**Setting the pressure for a target density in TiC (rock salt)**

The task is to find the pressure at which TiC (rock salt) has a density of 5.28 g/cm³, within 0.01 g/cm³. Calculations with GFN1-xTB, run in tblite, provide the answer. The available runs cover 0, 4, 8 and 12 GPa and nothing in between.

The search opens at 0 GPa, where the result is 5.07 g/cm³. So far the result is too low, and pressure raises the density. That points the search toward 4 GPa, where the value becomes 5.15 g/cm³. A linear estimate from the last two results points to about 10.5 GPa. We run the nearest available setting, 12 GPa, and get 5.28 g/cm³. This result falls inside the tolerance, and the search stops here.

All of the runs discussed above are gathered here in the order they were performed.

```json
[
  {"pressure (GPa)": 0, "density (g/cm³)": 5.07},
  {"pressure (GPa)": 4, "density (g/cm³)": 5.15},
  {"pressure (GPa)": 12, "density (g/cm³)": 5.28}
]
```